We look for a crystal with an ionisation energy of 4.8 eV, give or take 0.1 eV, among 8 sheets that contain bismuth. Each candidate is calculated in turn with PBE+D3(BJ) in Quantum ESPRESSO.

For each candidate, the mean nearest-neighbour distance from earlier calculations is listed here.

```json
[
  {"candidate": "BiSbS3", "form": "2 layers", "mean nearest-neighbour distance (Å)": 2.668},
  {"candidate": "BiSbTe3", "form": "turned 180°, Te over Sb", "mean nearest-neighbour distance (Å)": 3.054},
  {"candidate": "CdBiClO2", "form": "single layer", "mean nearest-neighbour distance (Å)": 2.232},
  {"candidate": "BiSbTeSe2", "form": "3 layers", "mean nearest-neighbour distance (Å)": 2.903},
  {"candidate": "Bi2Te2Se", "form": "2 layers", "mean nearest-neighbour distance (Å)": 3.052},
  {"candidate": "Bi4TeSe5", "form": "2 layers", "mean nearest-neighbour distance (Å)": 2.917},
  {"candidate": "Al2Cu2Bi2S3Cl8", "form": "2 layers", "mean nearest-neighbour distance (Å)": 2.237},
  {"candidate": "BiIO", "form": "2 layers", "mean nearest-neighbour distance (Å)": 2.692}
]
```

In sheets that contain bismuth, as earlier results show, the ionisation energy mostly decreases as the mean nearest-neighbour distance becomes larger. This served as our guide in the search.

First we calculate Al2Cu2Bi2S3Cl8 and obtain 6.2 eV.

The result is above the target. We therefore pick BiSbTeSe2, whose mean nearest-neighbour distance is larger at 2.903 Å, and obtain 5.3 eV.

Since the value is too high, the next choice is BiSbTe3, with a larger mean nearest-neighbour distance of 3.054 Å. Its result is 4.8 eV.

That matches the target of 4.8 eV, and the search stops after three runs.